**CsO (Immm): finding the share of Cs replaced by Rb that gives the wanted effective hole mass**

We calculate the effective hole mass of CsO (Immm) with PBE+D3(BJ) in the unnamed plane-wave code at several values of the share of Cs replaced by Rb, and stop when it reaches 1.71 mₑ within 0.05 mₑ. We restrict the search to 0, 16.7, 50, 83.3 and 100 %, since the setup allows runs at these settings only.

We start at 100 % and get 2.70 mₑ. At the outermost setting the first run gives a value that is too high. The remaining candidates all lie on one side, and the next run, with 83.3 %, gives 2.54 mₑ. We move in the right direction but fall short, so the next run is at 16.7 %, further on. It yields 1.84 mₑ. A straight line through the last two runs reaches the target at about 4 %. The nearest available setting is 0 %, and it gives 1.69 mₑ. The result matches 1.71 mₑ within the tolerance, and the search stops after four runs.